# The share of Ti replaced by V at which Ti2O (CdI2 type) reaches a target lattice parameter a

At which share of Ti replaced by V does the lattice parameter a of Ti2O (CdI2 type) come to 2.9456 Å, within 0.0020 Å? Calculations with PBE, run in VASP 6.6.1, are used to find out. Results can only be obtained for 0, 5.56, 12.5 and 25 %.

The search begins at 12.5 %, which gives 2.9575 Å. Too high, but with only one point the direction is unclear. A second run at 0 % gives 2.9794 Å.

A linear estimate from the last two runs puts the target at roughly 19.3 %. The closest setting available is 25 %, and it gives 2.9458 Å. The result is within the tolerance, and no further runs are needed.

The runs discussed, in the order in which they were done:

```
share replaced (%),a (Å)
12.5,2.9575
0,2.9794
25,2.9458
```